For MnFeGe2 (P6/mmm), the biaxial strain in the (0001) plane is sought at which the maximum atomic spin moment equals 1.269 μB within 0.006 μB. The search uses LDA as implemented in VASP 6.6.1. The set of permitted settings is limited to -0.5, 0, +0.5 and +1 %, and any run must use one of these.

The search begins at +0.5 %, where the value is 1.346 μB.

That is too high, but which way to go is not yet known from one run. A trial at -0.5 % gives 1.269 μB. This is within tolerance of the target, so the search ends here.